## The thickness of a film with (11-20) faces required for a given surface energy of ZrTaCN (R3m)

This entry determines the thickness of a film with (11-20) faces at which ZrTaCN (R3m) attains a surface energy of 2.527 J/m², within a tolerance of 0.006 J/m². The calculations use PET-OMat-S and were run in UPET. Calculations can be performed only at the following settings: 4.8, 6.4, 8 and 9.6 Å.

A first calculation at 4.8 Å yields 2.686 J/m².
The next run uses 6.4 Å and gives 2.578 J/m². It was chosen because the first run, at a setting at one end of the range, had given a value that was too high, which left only settings on one side.
Since the last result approached the target without reaching it, the setting is moved further on, to 9.6 Å, yielding 2.525 J/m².
The result is thus close enough to the target, and the search is complete after three runs.